The search covers 10 crystals of three elements, looking for a shear modulus of 13.1 GPa within 3.0 GPa. I calculated the shear modulus for one candidate at a time, with MACE-MPA-0+D3(BJ) in MACE 0.3.16. Previous calculations provide the formation energy of all candidates, as follows:

```json
[
  {"candidate": "LaGaO3 (cubic perovskite)", "formation energy (eV/atom)": -2.89},
  {"candidate": "ZnSiO3 (Amm2)", "formation energy (eV/atom)": -2.34},
  {"candidate": "Bi4Sb2Te9 (C2/m)", "formation energy (eV/atom)": -0.22},
  {"candidate": "Al4AsN3 (P-43m)", "formation energy (eV/atom)": -0.87},
  {"candidate": "Li2SnS3 (Cmc2_1)", "formation energy (eV/atom)": -1.01},
  {"candidate": "Zn2BrN (Pnma)", "formation energy (eV/atom)": -0.49},
  {"candidate": "GaInSe2 (P-3m1)", "formation energy (eV/atom)": -0.53},
  {"candidate": "Sr2SiO4 (I4/mmm)", "formation energy (eV/atom)": -3.10},
  {"candidate": "Al2TeO6 (Cmmm)", "formation energy (eV/atom)": -2.33},
  {"candidate": "Hg5Te3Se2 (Cm)", "formation energy (eV/atom)": -0.13}
]
```

A helpful pattern from earlier work on crystals of three elements is that those with a higher formation energy mostly have a lower shear modulus. We can use that to decide which candidate to try.

1. The first candidate is ZnSiO3, and its shear modulus comes out at 44.6 GPa.
2. The value is too high. Going to a higher formation energy leads to Li2SnS3 at −1.01 eV/atom, which gives 15.5 GPa.

This is close enough to the target of 13.1 GPa, so the search ends here, after two runs.